The search covers 13 films with (110) faces, with a surface energy of 0.381 J/m², within 0.070 J/m², as the aim. One candidate at a time is calculated with PET-OMat-S+D3(BJ) in UPET.

For each candidate the mean nearest-neighbour distance is known from earlier calculations and appears in the following table.

```
candidate      crystal structure    film  mean nearest-neighbour distance (Å)
Si2N2O(110)               Cmc2_1  14.2 Å                               1.6617
ZnGeP2(110)                I-42d   7.8 Å                               2.3092
CaB6(110)                  Pm-3m   5.9 Å                               1.8542
YSc3InN5(110)               I4mm   4.6 Å                               2.1797
LuNiP(110)          half-Heusler   4.1 Å                               2.3688
RbBr(110)              CsCl type  14.4 Å                               3.5469
ZnSiAs2(110)               I-42d   5.9 Å                               2.3620
Mg2CdO3(110)              I4/mmm   4.4 Å                               2.1218
RbCl(110)              CsCl type  16.5 Å                               3.3935
HgS(110)             zinc blende  14.6 Å                               2.5264
In2GeTe(110)               I-42d   4.5 Å                               2.7173
GaAs(110)            zinc blende   4.1 Å                               2.4222
In2AsP(110)                I-42d  17.2 Å                               2.5703
```

In films with (110) faces, as earlier results show, the surface energy mostly falls as the mean nearest-neighbour distance rises, being lower where the mean nearest-neighbour distance is larger, and the choice follows this.

For Mg2CdO3(110), the first candidate, the surface energy comes out as 0.921 J/m².

Since the result lies above the target, the next candidate should have a larger mean nearest-neighbour distance. The choice is HgS(110) (2.5264 Å), giving 0.368 J/m².

With this value inside the tolerance, the search is complete after two runs.